**Finding the biaxial strain in the (11-20) plane that gives Y (hcp) the wanted phonon-limited resistivity at 300 K**

This section looks for the biaxial strain in the (11-20) plane that brings the phonon-limited resistivity at 300 K of Y (hcp) to 49.1 μΩ cm within 0.3 μΩ cm. Each run is a PBEsol calculation in the unnamed code. Calculations are limited to this set: -1.5, -0.75, 0, +0.75 and +1.5 %.

We start at 0 % and get 51.2 μΩ cm. The value is above the target, but from a single run we cannot tell the direction. A second run at +1.5 % gives 55.1 μΩ cm. Drawing a straight line through the last two results, the target lies near -0.81 %. The nearest available setting, -0.75 %, gives 50.0 μΩ cm. We moved in the right direction but are not there yet. The next run, further on at -1.5 %, gives 49.1 μΩ cm. This is within the tolerance of the target, so the search stops here.